Search among films with (010) faces for a specified ionisation energy

An ionisation energy of 6.209 eV, to within 0.100 eV, is sought among 9 films with (010) faces. One candidate at a time is calculated with r2SCAN+rVV10 in the unnamed code.

The table below lists the candidates together with their band gap, as obtained in earlier calculations.

| candidate | crystal structure | film | band gap (eV) |
|---|---|---|---|
| Sr2FeO3(010) | Immm | 7.6 Å | 0.45 |
| FeAsSe(010) | P2_1/c | 5.8 Å | 0.29 |
| NbAlO4(010) | Pbcn | 11.3 Å | 3.19 |
| InAgS2(010) | Pna2_1 | 8.2 Å | 1.64 |
| YSc2In2N5(010) | Imm2 | 4.6 Å | 1.35 |
| ScIn2Cu3O6(010) | C2/m | 14.8 Å | 0.81 |
| TaInO4(010) | P2/c | 11.6 Å | 3.72 |
| NbVO5(010) | Cm | 7.4 Å | 2.31 |
| SrW2O6(010) | C2/m | 17.6 Å | 1.64 |

Earlier results for films with (010) faces show that a larger band gap mostly goes with a higher ionisation energy. This is used to guide the choice of candidates. The first crystal calculated is YSc2In2N5(010), with an ionisation energy of 4.049 eV. Too low a value calls for a larger band gap, and NbAlO4(010), with 3.19 eV, is calculated next, yielding 7.145 eV. A straight line through the last two results puts the target at a band gap of about 2.63 eV. Of the candidates left, NbVO5(010) comes nearest, at 2.31 eV. It gives 7.305 eV. The result for NbVO5(010) moved away from the target, contrary to the rule of thumb, so the band gap is evidently not the only factor. The search is continued. Since the result is too high, a smaller band gap is required. The candidate InAgS2(010) (1.64 eV) gives 6.126 eV. The search is ended here, since this crystal is the one sought. It was found after four runs.